**Finding the strain along [010] under uniaxial stress that gives ZnBi2O6 (Pmn2_1) a chosen mean nearest-neighbour distance**

At which strain along [010] under uniaxial stress does ZnBi2O6 (Pmn2_1) reach a mean nearest-neighbour distance of 2.1092 Å, within 0.0006 Å? We answer this with PBE calculations in VASP 6.6.1. Runs can only be done at -2.4, -1.2, 0, +1.2 and +2.4 %.

First, at 0 %: 2.1068 Å. The value is below the target. With only one point, the direction is unclear, so we try +2.4 % and get 2.0922 Å. Turning back to the other side, a run at -1.2 % returns 2.1089 Å. That is close enough to the target of 2.1092 Å, and the search stops here.

The following table gives each run in turn, from first to last.

\begin{tabular}{lr}
\hline
strain (\%) & mean nearest-neighbour distance (Å) \\
\hline
0 & 2.1068 \\
2.4 & 2.0922 \\
-1.2 & 2.1089 \\
\hline
\end{tabular}